For HgTe (zinc blende), the strain along [111] under uniaxial stress is sought that gives a volume per atom of 33.572 Å³, with a tolerance of 0.020 Å³. All runs use Stillinger-Weber in LAMMPS 22 Jul 2025. Calculations can be carried out at the following settings only: -1, 0, +1 and +2 %.

The first run is made at 0 % and gives 33.698 Å³. At this stage the result is too high, and stretching a crystal usually gives it more volume. Setting -1 % is therefore run next. It gives 33.575 Å³. With this result inside the tolerance, the search is concluded.